The aim is to find the pressure at which TaNbO5 (P2_1/m) has a lattice parameter c of 12.8422 Å, to within 0.0100 Å. I use PET-OMAD-S in UPET 0.3.1. Runs are available at 0, 4, 8 and 16 GPa and at no other settings.

Run one, at 0 GPa: 12.9777 Å. Result so far: too high. It is known that pressure usually shortens the lattice parameters, which points to 8 GPa. That run gives 12.8353 Å. This result lies within the tolerance of the target, and I stop after two runs.